Finding the thickness of a film with (010) faces that gives InAgS2 (Pna2_1) a desired minimum direct gap

At which thickness of a film with (010) faces does the minimum direct gap of InAgS2 (Pna2_1) come to 0.99 eV, within 0.06 eV? We settle this by calculations with PBEsol in the unnamed code. Calculations are available only at the following settings: 4.1, 8.2, 12.3 and 16.3 Å.

Starting at 8.2 Å, the result is 1.25 eV.

This is too high, and from one run alone we cannot tell which way to go. A second run at 12.3 Å gives 1.00 eV.

This is close enough to 0.99 eV to end the search, which took two runs in total.